### Finding the thickness of a film with (11-20) faces that gives ZnHgTeSe (P3m1) its desired minimum direct gap

Calculations with HSE03, performed in VASP, are used to locate the thickness of a film with (11-20) faces at which ZnHgTeSe (P3m1) has a minimum direct gap of 1.268 eV, within 0.030 eV. The geometries were not optimised in these calculations but taken from an earlier relaxation with r2SCAN. Within this study, a crystal can be computed at 6.5, 8.6, 10.8 and 12.9 Å only.

At 10.8 Å, the starting point, the calculation returns 1.417 eV. The value exceeds the target. Since one point alone gives no direction, a further run follows at 8.6 Å, yielding 1.699 eV. The last step went the wrong way, so the next run is at 12.9 Å, on the other side. It gives 1.260 eV. The value is acceptably close to 1.268 eV, and no further runs are required.